**Matching a set ionisation energy within films that contain sulfur**

Which of these 12 films that contain sulfur has an ionisation energy of 5.03 eV, within 0.07 eV? We find out by calculating one candidate after another with PBE in VASP. Structure relaxation was done separately, with PBEsol. For every candidate, the band gap is available from earlier calculations. They are listed below.

| candidate | crystal structure | film | band gap (eV) |
|---|---|---|---|
| Mg2Si2SO5(100) | – | 12 Å, S at the surface | 2.55 |
| CdSO4(100) | Pmn2_1 | 16.3 Å | 3.04 |
| InTlS2(11-20) | R-3m | 7.7 Å | 1.05 |
| AlTlSeS(11-20) | R3m | 7.3 Å | 1.19 |
| Zn2SO(110) | P4/mmm | 4.7 Å | 1.38 |
| HgS(10-10) | P6_3mc | 3.6 Å | 0.84 |
| Pb5TeSeS3(11-20) | R3m | 8.6 Å | 1.18 |
| SrSnS3(010) | Pnma | 3.9 Å | 2.63 |
| SnSO(001) | P2_13 | 8.6 Å | 0.73 |
| InCuSeS(11-20) | P3m1 | 6.0 Å | 0.56 |
| Ge3Sn3Te3SeS2(010) | Cm | 6.2 Å | 0.47 |
| LiGaS2(11-20) | P3m1 | 15.2 Å | 1.44 |

The choice is guided by earlier results for films that contain sulfur, in which a larger band gap mostly meant a higher ionisation energy. First candidate: LiGaS2(11-20). Its ionisation energy comes out at 5.78 eV. The result is above the target, so we move to a smaller band gap. SnSO(001) has 0.73 eV and gives 6.00 eV. The result for SnSO(001) moved away from the target, against the rule of thumb. So the band gap is not all that counts. The search goes on. Since that is too high, we pick a crystal with a smaller band gap, namely Ge3Sn3Te3SeS2(010) at 0.47 eV. It gives 4.46 eV. On a straight line through the last two points, the target needs a band gap of roughly 0.57 eV. Nearest among those left: InCuSeS(11-20), at 0.56 eV. It gives 5.03 eV. That fits, so the search stops with this crystal after four runs.